Finding the right biaxial strain in the (001) plane for a chosen volume per atom in Co2NiPt3 (C2/m)

The goal is a volume per atom of 12.79 Å³ for Co2NiPt3 (C2/m), give or take 0.01 Å³. The question is what biaxial strain in the (001) plane gets there. We use EAM calculations in LAMMPS to find out. Runs were possible at a fixed set of settings only. These were -1.5, -1, -0.5 and 0 %.

The search begins at 0 %, with a result of 12.83 Å³. The current value is too high. Here the physics helps, since stretching a crystal usually gives it more volume. The next setting is therefore -1 %. It gives 12.75 Å³.

A linear estimate puts the target at roughly -0.50 %. We try -0.5 %, the nearest setting, and get 12.79 Å³. The target is reached, and the search ends after three runs.